## Which pressure gives Ba3ZnP2O (P4/mmm) the wanted density

The density of Ba3ZnP2O (P4/mmm) should come to 4.331 g/cm³, within 0.030 g/cm³. The question is which pressure achieves this, and PBEsol calculations in CP2K settle it. The calculations could be run only at 0, 1.5, 3 and 4.5 GPa.

We start at 0 GPa. The result is 4.264 g/cm³. The value stands too low at this point. Because pressure raises the density, the right move is clear. The search goes to 3 GPa. There it finds 4.565 g/cm³. The runs at 0 GPa and 3 GPa bracket the target. A run at 1.5 GPa, in between, gives 4.424 g/cm³. The search ends without a match. Settings 0 GPa and 1.5 GPa are neighbours, and the target of 4.331 g/cm³ lies between their results. Neither result is within the tolerance, though. The closer of the two is 0 GPa, at 4.264 g/cm³. A straight line between them would reach the target at about 0.6 GPa.